For Nb6As5P (C2), we look for the biaxial strain in the (001) plane that brings the volume per atom to 17.38 Å³, to within 0.04 Å³, using PBEsol calculations in GPAW 26.7.0. The available settings are limited to 0, +1, +2 and +3 %.

Run one is at 0 % and comes out at 16.86 Å³. The value so far is too low. Since stretching a crystal usually gives it more volume, the next run uses +1 %, which gives 17.13 Å³. The last two runs, joined by a straight line, suggest about +1.9 %. At +2 %, the nearest setting on offer, the result is 17.40 Å³. Close enough to 17.38 Å³, so no further runs are needed.

All of the runs above appear in the following table, in order of execution.

```
strain (%)  volume per atom (Å³)
0                          16.86
1                          17.13
2                          17.40
```